## Which of the crystals of space group P4mm has the wanted elastic constant C13

Question: which of 13 crystals of space group P4mm has an elastic constant C13 of 181.4 GPa, within 4.0 GPa? We calculate the elastic constant C13 with SevenNet-0 in SevenNet, one candidate at a time.

From earlier calculations, the volume per atom of each candidate is already known:

```
candidate   volume per atom (Å³)
Fe2Co3Ni3                 11.050
ZnCrGaFe                  12.884
Co2Ni3Cu3                 11.155
TiTaCo9Mo                 11.805
Ba2ZrTiO6                 14.329
ZnCrAlFe                  12.784
BaCaZrTiO6                14.391
NiCu2Ag                   13.116
CoRuSiGe                  12.402
NbAlCoIr                  13.889
Ba2TiPbO6                 15.084
FeCo2Ni                   10.815
ZnCrInFe                  14.861
```

The choice is guided by earlier results for crystals of space group P4mm, in which a larger volume per atom mostly meant a lower elastic constant C13.

1. First candidate: NiCu2Ag. Its elastic constant C13 comes out at 131.5 GPa.
2. Too low. So next a crystal with a smaller volume per atom: TiTaCo9Mo, whose volume per atom is 11.805 Å³. It gives 181.0 GPa.

This is the crystal that was sought, with a value matching 181.4 GPa.